We want to find the pressure at which the minimum direct gap of GaAlN2 (P4/mmm) comes to 2.57 eV, to within 0.03 eV, using PBEsol calculations in VASP 6.6.1. The available settings are 0, 5, 10 and 20 GPa, and any answer must come from this list.

The search begins at 20 GPa, with a result of 2.86 eV.

The first run already used the setting at the end of the range, and its value came out too high. Only settings on one side remain, so the next run used 10 GPa, which gave 2.56 eV. That result falls inside the tolerance, and the search ends after two runs.